The question here is the biaxial strain in the (001) plane at which the band gap of BaNaCeAsO6 (F-43m) comes to 1.864 eV, within 0.020 eV. It is answered by calculations with PBEsol in GPAW 26.7.0. Calculations can be done at -4.5, -3, -1.5 and 0 % and at no other setting.

The search begins at 0 %, with a result of 1.752 eV.

A value that is too low at the outermost setting leaves a single direction open. The search therefore continues with −1.5 % and obtains 1.853 eV. This is within the tolerance, and the search ends.